Question: at which biaxial strain in the (001) plane does the volume per atom of Na2Li4HgPb (P4/mmm) reach 21.56 Å³, within 0.03 Å³? Calculations with BLYP in SIESTA are used to answer it. Only the following settings can be checked: -0.8, 0, +0.8 and +1.6 %.

Starting at 0 % yields 21.38 Å³. Current result: too low. It is known that stretching a crystal usually gives it more volume. That points to +0.8 %, which gives 21.58 Å³. Since this is within tolerance, the search ends after two runs.